The aim is to find which of 9 crystals that contain hafnium has a formation energy of -0.8744 eV/atom, within 0.0800 eV/atom. The formation energy is calculated for one candidate at a time with r2SCAN in GPAW.

Known values of the mean atomic mass for all candidates are given in the table.

| candidate | structure | mean atomic mass (u) |
|---|---|---|
| HfWO4 | Cmmm | 71.05 |
| Hf3TiAl2C2 | P-6m2 | 82.67 |
| Hf2W3Si10 | C2/m | 79.29 |
| ZrHfTi2N4 | Cmme | 52.68 |
| Hf4CN2 | I-4m2 | 107.71 |
| Cs2HfI3Br3 | R3m | 118.30 |
| HfReSi | P-62m | 130.93 |
| HfWN | P31m | 125.45 |
| ZrHf2VO8 | Cmmm | 52.26 |

In selecting candidates, use was made of the observation that crystals that contain hafnium with a higher mean atomic mass mostly have a higher formation energy, according to earlier results.

The search begins with Hf4CN2, which gives -1.4033 eV/atom.

The result lies below the target, so HfWN, whose mean atomic mass is higher at 125.45 u, is calculated next. It yields -0.8340 eV/atom.

As the result lies within the tolerance, the search ended with this crystal.